For InS (P6_3/mmc), the number of layers is varied until the ionisation energy comes to 6.118 eV, within 0.030 eV. The calculations use PBE+D3(BJ) in GPAW. Only the settings 1, 2, 3 and 4 layers are available for runs.

The first run, at 1 layer, gives 6.420 eV. The value from the first run, taken at a range limit, exceeds the target. The search continues on the one open side with 3 layers, which gives 5.991 eV. Next is 2 layers, between 1 layer and 3 layers, whose results enclose the target. It gives 6.129 eV. This matches the target within tolerance. Three runs in total.